# Target mean nearest-neighbour distance of GeBiSbTe4 (single layer): scan over biaxial strain in its plane

We searched for the biaxial strain in its plane that brought the mean nearest-neighbour distance of GeBiSbTe4 (single layer) to 3.0207 Å, within 0.0010 Å, using PBE calculations in VASP. Calculations were possible only at 0, +0.5, +1 and +2 %, so the search was restricted to these settings.

We started at 0 %, which gave 3.0100 Å. So far the value had been too low. It is established that stretching a crystal usually moves its atoms apart, so +0.5 % was chosen for the next run, and it gave 3.0152 Å. The last two runs, joined by a straight line, pointed to about +1.03 %. The next run was therefore made at +1 %, the nearest available setting, and gave 3.0204 Å. This was within the tolerance, and the search ended there.